This part of the work searches over biaxial strain in the (0001) plane for Zn2SeS (P3m1) until its mean nearest-neighbour distance matches 2.3809 Å to within 0.0020 Å, using MACE-MPA-0 calculations in MACE. The available settings are -4.5, -3, -1.5 and 0 %, and nothing in between can be run.

Starting from 0 %, we get 2.3952 Å.

Our current value is too high, and stretching a crystal usually moves its atoms apart. That tells us which side to search, so the next setting was -1.5 %, giving 2.3815 Å. With that inside the tolerance, we can stop. The search used two runs altogether.